This study addressed the share of Ag replaced by K required for a mean nearest-neighbour distance of 2.82 Å in AgCl (rock salt), within 0.02 Å. The mean nearest-neighbour distance was calculated with PBEsol using Quantum ESPRESSO. Only the settings 0, 25, 50, 75 and 100 % were available for the calculations.

A first calculation was performed at 100 % and yielded 3.12 Å.

With the first result too high at an end of the available range, all remaining candidates lay on a single side. 50 % was tried next and gave 2.89 Å.

A linear estimate from the last two runs placed the target near 35 %. The run at 25 %, the closest available setting, yielded 2.81 Å.

The target of 2.82 Å was thus met within the tolerance, and no further runs were made.

All runs described above are listed below in the order in which they were carried out.

```
share replaced (%),mean nearest-neighbour distance (Å)
100,3.12
50,2.89
25,2.81
```